**Looking through crystals that contain tantalum for a set elastic constant C13**

Among 9 crystals that contain tantalum, we look for an elastic constant C13 of 117 GPa, within 6 GPa. Calculations with PBEsol in VASP 6.6.1 handle one candidate at a time.

Earlier calculations already give the formation energy of each candidate. The table below lists them.

| candidate | formation energy (eV/atom) |
|---|---|
| TaWN (P3m1) | −0.467 |
| Ta3Nb2 (I4/mmm) | −0.003 |
| TaWC (P3m1) | −0.383 |
| Hf2TaC3 (P-3m1) | −0.948 |
| HfTaCN (P4/mmm) | −1.277 |
| Ta2WMo3 (P4/mmm) | −0.155 |
| NaTaO2 (P6_3/mmc) | −2.320 |
| Ta2VC3 (I4/mmm) | −0.587 |
| BaTaSbO6 (P312) | −2.504 |

In earlier results for crystals that contain tantalum, those with a higher formation energy mostly had a higher elastic constant C13. This rule shapes which candidate comes next.

The search opens with BaTaSbO6. Its elastic constant C13 is 51 GPa. The result falls short. We turn to a crystal with a higher formation energy: HfTaCN, at −1.277 eV/atom. Its result is 121 GPa. This crystal is the one the search was looking for.